### Finding the pressure that gives TaAlSe4 (P-6m2) the volume per atom I want

The question is at which pressure the volume per atom of TaAlSe4 (P-6m2) reaches 20.585 Å³, within 0.030 Å³, and PBE+D3(BJ) calculations in GPAW 26.7.0 are used to find it. Only 0, 0.5, 1 and 1.5 GPa are available as settings for the runs.

At 0 GPa, the first result is 20.800 Å³. The value so far is too high, and since pressure lowers the volume per atom, the next setting to try is 0.5 GPa, which gives 20.575 Å³.

That falls within the tolerance, so no further runs are needed. If the value is to be 20.585 Å³ exactly, interpolation between the runs gives about 0.478 GPa.